Problem: at which biaxial strain in the (100) plane does the density of Si3Ge3N8 (C2) reach 4.648 g/cm³, within 0.009 g/cm³? Calculations with PBEsol in Quantum ESPRESSO answer this. Runs can be carried out at 0, +1.5, +3 and +4.5 % and at no other setting.

The first run, at 0 %, gives 4.708 g/cm³.

The current result is too high. It is known that stretching a crystal usually lowers its density. The search therefore moves to +1.5 %, which yields 4.649 g/cm³.

This meets the target 4.648 g/cm³ within the tolerance. The search ends, having taken two runs.